Using r2SCAN in VASP, we look for the share of O replaced by S that brings the mean nearest-neighbour distance of WMoO4 (Cmmm) to 2.2116 Å, within 0.0200 Å. What we have to work with is a fixed set of settings, namely 0, 25, 50, 75 and 100 %.

Our opening run at 0 % yields 1.9671 Å. An extreme setting was tried first, and its value is too low. The search therefore moves to the remaining side, starting with 50 %, which yields 2.1404 Å.

A straight line through the last two runs reaches the target at about 71 %. The nearest setting we can use is 75 %, and it gives 2.2052 Å. That is close enough, and with three runs made the search is finished.